Which of 13 crystals that contain aluminium has a shear modulus of 65 GPa, within 5 GPa? Each candidate is calculated in turn. The calculations use PBEsol in VASP 6.6.1. Each candidate already has a calculated formation energy. The values are as follows.

```json
[
  {"candidate": "YSc2AlN4", "structure": "Pmmm", "formation energy (eV/atom)": -1.731},
  {"candidate": "Sc2AlBN4", "structure": "P4/mmm", "formation energy (eV/atom)": -0.816},
  {"candidate": "Al3Cu", "structure": "I4/mmm", "formation energy (eV/atom)": -0.038},
  {"candidate": "MnAl2Mo3", "structure": "P4mm", "formation energy (eV/atom)": -0.146},
  {"candidate": "AlMoB", "structure": "Cmcm", "formation energy (eV/atom)": -0.487},
  {"candidate": "CaLaAlO4", "structure": "I4mm", "formation energy (eV/atom)": -3.317},
  {"candidate": "NbAl2", "structure": "P6/mmm", "formation energy (eV/atom)": -0.228},
  {"candidate": "Al3Ga2InAs3P3", "structure": "Cm", "formation energy (eV/atom)": -0.388},
  {"candidate": "YAlGaN3", "structure": "P2_1", "formation energy (eV/atom)": -1.233},
  {"candidate": "AlIn2As3", "structure": "P-3m1", "formation energy (eV/atom)": -0.108},
  {"candidate": "TiAlCoPt", "structure": "Pmmm", "formation energy (eV/atom)": -0.695},
  {"candidate": "AlCuAu2", "structure": "I-4m2", "formation energy (eV/atom)": -0.289},
  {"candidate": "Al4PN3", "structure": "Cm", "formation energy (eV/atom)": -1.008}
]
```

Among crystals that contain aluminium, a higher formation energy mostly goes with a lower shear modulus. Earlier results show this. The choice of candidate follows from it.

Sc2AlBN4 is calculated first. Its shear modulus is 150 GPa. The result is too high. Next comes Al3Cu, with a higher formation energy of −0.038 eV/atom. Its value is 36 GPa. The last two results define a straight line. It reaches the target at a formation energy of roughly −0.236 eV/atom. NbAl2, at −0.228 eV/atom, is the nearest remaining crystal. It yields 63 GPa. It matches the target of 65 GPa. The search stops after three runs.